Among 12 crystals that contain zinc, a crystal with a minimum direct gap of 0.56 eV, within 0.07 eV, was sought. Candidates were calculated one after another with PBE in Quantum ESPRESSO.

Before the search, the formation energy of each candidate was known from earlier calculations. The values were these.

\begin{tabular}{lrr}
\hline
candidate & structure & formation energy (eV/atom) \\
\hline
La4ZnPdO8 & C2/m & -2.5536 \\
Zn2WMoO8 & I-4 & -1.7656 \\
Zn2SeS & P3m1 & -0.7438 \\
MgZnIn4O8 & F-43m & -1.6905 \\
Zn4CdSe4S & R3m & -0.6815 \\
Zn3Cd4Te6Se & R3m & -0.4591 \\
Zn3Pb3TeSe3S2 & P31m & -0.4795 \\
Zn7Te5Se2 & R3m & -0.5066 \\
CaZnCdTe3 & P3m1 & -0.7165 \\
Zn2Cd3S5 & R3m & -0.6822 \\
MgZn2O3 & C2 & -1.8138 \\
Zn2SiO4 & I4/mmm & -1.5448 \\
\hline
\end{tabular}

In earlier results for crystals that contain zinc, those with a higher formation energy had mostly shown a smaller minimum direct gap. The candidates were selected on this basis.

The search started with Zn2SiO4, for which the result was 2.25 eV. This was too high, so a crystal with a higher formation energy came next: Zn3Cd4Te6Se, with −0.4591 eV/atom. It gave 0.44 eV. A linear estimate through the last two results suggested a formation energy near −0.5311 eV/atom. The nearest remaining candidate, Zn7Te5Se2 at −0.5066 eV/atom, yielded 0.54 eV. This crystal was the one sought, and no further candidates were examined.